# Searching among crystals that contain hafnium for a target transverse speed of sound

For a set of 9 crystals that contain hafnium, the task is to find one with a transverse speed of sound of 2.744 km/s, within 0.060 km/s. Candidates are calculated one by one with PET-OMat-S in UPET 0.3.1.

The volume per atom of each candidate is known from earlier calculations and is listed in the table below.

| candidate | structure | volume per atom (Å³) |
|---|---|---|
| ZrHfO4 | I-4m2 | 14.4 |
| ZrHf2CN2 | I4/mmm | 12.1 |
| HfSiGe2O8 | C2 | 17.9 |
| HfNbWC3 | P3m1 | 11.4 |
| Hf2NbFeO8 | Cmm2 | 12.2 |
| ZrHfCrN3 | P3m1 | 10.8 |
| ZrHf2MoC4 | C2/m | 12.0 |
| ZrHf2TiN4 | Cm | 11.3 |
| ScHf3N | Cmcm | 18.5 |

Earlier results for crystals that contain hafnium show that those with a larger volume per atom mostly have a lower transverse speed of sound. This was used to guide the choice of the next candidate.

We start with ZrHfCrN3, which gives a transverse speed of sound of 3.820 km/s. Too high, so a crystal with a larger volume per atom is tried: ZrHfO4, at 14.4 Å³, which gives 2.824 km/s. Because this is too high, we move to a larger volume per atom and calculate HfSiGe2O8, whose volume per atom is 17.9 Å³. This gives 2.262 km/s. The closest result in this search was 2.824 km/s for ZrHfO4. Based on the rule used and on all results so far, the wanted crystal needs a volume per atom between 14.4 Å³ and 17.9 Å³, and none of the remaining candidates has one. The search therefore ends without finding it.